### Tuning the mean nearest-neighbour distance of Cd2GeSnO6 (R3) by pressure

The question here is which pressure gives Cd2GeSnO6 (R3) a mean nearest-neighbour distance of 1.971 Å, within 0.002 Å, and we settled it with PET-OMAD-S calculations in UPET 0.3.1. The available runs are restricted to 0, 4, 8, 12 and 16 GPa, and intermediate settings were not computed.

Starting at 12 GPa, we obtain 1.947 Å. Given that pressure usually brings the atoms closer together, a value that is too low points toward 4 GPa, and the run there gave 1.970 Å. That is close enough to the target, 1.971 Å, and the search stops here after two runs.